Picking out one of the crystals of the Cu3Au type by its linear thermal expansion coefficient at 300 K

The task is to pick, from 12 crystals of the Cu3Au type, one with a linear thermal expansion coefficient at 300 K of 9 ×10⁻⁶/K, allowing 1 ×10⁻⁶/K either way. The linear thermal expansion coefficient at 300 K of each candidate is calculated with PBEsol in Quantum ESPRESSO 7.5, one at a time.

Before starting, it helps to look at the shear modulus of the candidates, which earlier calculations have already provided.

```json
[
  {"candidate": "NaPb3", "shear modulus (GPa)": 13},
  {"candidate": "ZrHg3", "shear modulus (GPa)": 33},
  {"candidate": "TiIr3", "shear modulus (GPa)": 187},
  {"candidate": "ZrIr3", "shear modulus (GPa)": 166},
  {"candidate": "SnPb3", "shear modulus (GPa)": 13},
  {"candidate": "LiPt3", "shear modulus (GPa)": 100},
  {"candidate": "HfZn3", "shear modulus (GPa)": 50},
  {"candidate": "ZrAl3", "shear modulus (GPa)": 71},
  {"candidate": "ScRh3", "shear modulus (GPa)": 94},
  {"candidate": "HfIr3", "shear modulus (GPa)": 170},
  {"candidate": "SrCa3", "shear modulus (GPa)": 7},
  {"candidate": "Pt3Sn", "shear modulus (GPa)": 70}
]
```

To choose among the candidates, we relied on a trend seen in earlier results for crystals of the Cu3Au type: a higher shear modulus mostly goes with a smaller linear thermal expansion coefficient at 300 K.

Our first choice is Pt3Sn, with a calculated linear thermal expansion coefficient at 300 K of 11 ×10⁻⁶/K. We need to bring the value down, so the next crystal should have a higher shear modulus. We pick ScRh3 (94 GPa) and get 9 ×10⁻⁶/K. That matches the target of 9 ×10⁻⁶/K, and so this crystal is the one sought. The search took two runs in total.